To find out at which pressure the volume per atom of Al6Cu2Ru (I4/mmm) equals 15.509 Å³ within 0.030 Å³, a series of r2SCAN runs was made in VASP. Runs exist for 0, 1.5, 3 and 4.5 GPa and for no other settings.

The first run, at 0 GPa, gives 16.120 Å³.

The value so far is too high. Since pressure lowers the volume per atom, the next setting to try is 3 GPa, which gives 15.708 Å³.

Drawing a straight line through the last two results puts the target near 4.4 GPa. The nearest setting we can use is 4.5 GPa, with a result of 15.522 Å³.

This is close enough to the target of 15.509 Å³, and the search ends after three runs.